## Zn5Ni4Pt (C2/m): adjusting strain along [100] under uniaxial stress to reach a chosen uniaxial stress

This search fixes the strain along [100] under uniaxial stress for which Zn5Ni4Pt (C2/m) reaches a uniaxial stress of -1.6 GPa, give or take 0.3 GPa. Calculations: PET-OMat-S, UPET 0.3.1. We can run the calculations only at -3, -1.5, +1.5 and +3 %.

The run at +3 % gives 3.1 GPa. The value so far is too high. Since more stretching needs more tensile stress, the next run moves to -1.5 %, which gives -1.5 GPa. This is within the tolerance, so the search stops here.